# Target maximum gap near the Fermi level in point defects in crystals that contain selenium

The maximum gap near the Fermi level of 11 point defects in crystals that contain selenium is calculated one by one with r2SCAN+D3(BJ) (GPAW) until one reaches 0.62 eV within 0.04 eV.

Distance to the site's neighbours for each candidate, from earlier calculations:

| candidate | crystal structure | defect | mean distance to neighbours (Å) |
|---|---|---|---|
| WMoTe2Se2 | P3m1 | Nb-doped, cell of 24 atoms | 2.6582 |
| Al4Se3S | P3m1 | Ge-doped, cell of 32 atoms | 2.4888 |
| SnSeS | Pm | 25% I | 3.0687 |
| MoSe2 | P6_3/mmc | Re-doped, cell of 24 atoms | 2.5026 |
| SiSe2 | P2_1/c | 6.25% Cl | 2.6302 |
| Ga3InSe4 | P3m1 | Bi-doped, cell of 32 atoms | 2.6873 |
| Sb2Se3 | Pnma | 8.33% As | 2.6965 |
| Bi4As2Se3 | P-3m1 | Sn-doped, cell of 36 atoms | 3.0334 |
| MgSe | zinc blende | 12.5% Al | 2.5017 |
| Ga3InSe3S | P3m1 | Sn-doped, cell of 32 atoms | 2.6576 |
| Al2TeSe | P6_3mc | Sb-doped, cell of 32 atoms | 2.6079 |

The choice of candidates relies on earlier results for point defects in crystals that contain selenium, in which a larger distance to the site's neighbours has mostly come with a smaller maximum gap near the Fermi level.

Began with SiSe2 with 6.25% Cl, which gives 1.29 eV.

Above target. The next candidate, Sb2Se3 with 8.33% As, has a larger distance to the site's neighbours of 2.6965 Å and returns 0.63 eV.

This is the crystal sought. Search closed.